This section searches 8 crystals that contain lithium for a minimum direct gap of 2.2 eV ± 0.1 eV. Calculations use LDA+U in SIESTA 5.4.2, one candidate at a time.

The following table lists the known mean atomic mass of each candidate.

| candidate | structure | mean atomic mass (u) |
|---|---|---|
| Li8TiSnO8 | Amm2 | 19.4 |
| LiCuO | I4/mmm | 28.8 |
| Li2TiPbO4 | I-4m2 | 41.6 |
| Li8SiSnO8 | Amm2 | 18.4 |
| Li8ZrSnO8 | Amm2 | 21.9 |
| Li8GeSnO8 | Amm2 | 20.8 |
| Li8SnPbO8 | Amm2 | 28.3 |
| LiV4BiO12 | P-1 | 34.0 |

Among crystals that contain lithium, a higher mean atomic mass has mostly gone with a smaller minimum direct gap in earlier results, and the search uses this.

The first candidate is Li8ZrSnO8. Its minimum direct gap is 3.2 eV. The result exceeds the target. The next choice, LiCuO, has a higher mean atomic mass of 28.8 u and gives 2.2 eV. This crystal fits the search, which ends after two runs.